Calculations with HSE06 in VASP, one candidate at a time, are used to find which of 10 crystals of space group R-3 that contain oxygen has a band gap of 2.27 eV, allowing 0.20 eV. Before these calculations, the crystal structures had been relaxed with a different method, r2SCAN.

What is known beforehand is the mean atomic mass of each crystal, listed in the table below.

```
candidate,mean atomic mass (u)
MnSnO3,44.3
La2TiSnO6,54.0
CaMgC2O6,18.4
TiZnO3,32.2
ZnGeO3,37.2
AlIn2RuO6,45.4
ZrNiO3,39.6
La2O3,65.2
RbAlC2O6,23.2
CaSnO3,41.4
```

The choice is guided by a trend seen in earlier results for crystals of space group R-3 that contain oxygen: those with a higher mean atomic mass mostly have a smaller band gap.

1. The first candidate is La2TiSnO6, and its band gap comes out at 2.02 eV.
2. Since the value is below the target, the search moves to a crystal with a lower mean atomic mass, namely MnSnO3 (44.3 u), which gives 2.39 eV.

This result is close enough to the target of 2.27 eV, which makes this crystal the one sought.